At what strain along [010] under uniaxial stress does the density of Al5GaInAs7 (Cm) reach 4.134 g/cm³, to within 0.004 g/cm³? This is answered with a series of PET-OMat-S calculations in UPET. No intermediate settings are available, as runs are limited to -2, -1, 0, +1 and +2 %.

The search begins with a run at +1 %. The result is 4.092 g/cm³.

At this point the result is too low. It is known that stretching a crystal usually lowers its density, so the search moves to −1 %, obtaining 4.134 g/cm³. That is within the tolerance of the target value, and no further runs are needed.